Here is the question. Which of these 12 crystals of three elements has a band gap of 3.291 eV, within 0.200 eV? We calculate the band gap one candidate at a time, with GLLB-SC in GPAW. Before these calculations, the crystal structures had been relaxed. The method for that was PBEsol. Before any run, we have the mean atomic mass of each candidate. It is listed below.

| candidate | structure | mean atomic mass (u) |
|---|---|---|
| Si3C3N8 | Pm | 17 |
| HfSO | P2_13 | 76 |
| Mg2TeSe | P-4m2 | 64 |
| NaZnF3 | Pnma | 29 |
| MgZnO2 | Pmmn | 30 |
| CaSeO4 | I4_1/a | 31 |
| GaIn2P3 | I-4m2 | 65 |
| Al4As3P | Cm | 45 |
| HfTiO4 | I4_1/amd | 48 |
| BaAg2O2 | I4_1/amd | 77 |
| LiMgBi | half-Heusler | 80 |
| NaBiO3 | R-3 | 56 |

We can lean on earlier results for crystals of three elements. In those, the band gap is mostly smaller where the mean atomic mass is higher. So we pick candidates with that in mind. The search begins with Si3C3N8. Its band gap is 3.994 eV. That is too high. So we want a crystal whose mean atomic mass is higher. We take NaZnF3, with a mean atomic mass of 29 u. It gives 7.288 eV. The rule of thumb fails for NaZnF3. Its result is further from the target. The mean atomic mass is only part of the picture. To lower the result, a candidate with a higher mean atomic mass is selected, namely BaAg2O2 (77 u). It yields 3.291 eV. This is close enough to 3.291 eV. So this crystal is the one we wanted.